The task is to find the share of Se replaced by S at which CdSe (zinc blende) has a density of 5.570 g/cm³, within 0.040 g/cm³, using PET-OMAD-S+D3(BJ) calculations in UPET. The calculations can only be run at a fixed set of settings: 0, 25, 50, 75 and 100 %.

Starting at 25 %, the calculation gives 5.648 g/cm³. That is too high, and one run does not show which way to go, so a second run is made at 50 %. It gives 5.449 g/cm³. No available setting hits the target. Between the neighbouring settings 25 % and 50 %, the results bracket 5.570 g/cm³ without either being close enough. Of the pair, 25 % comes nearest, at 5.648 g/cm³. Drawing a straight line between the two results suggests the target would be met at about 35 %.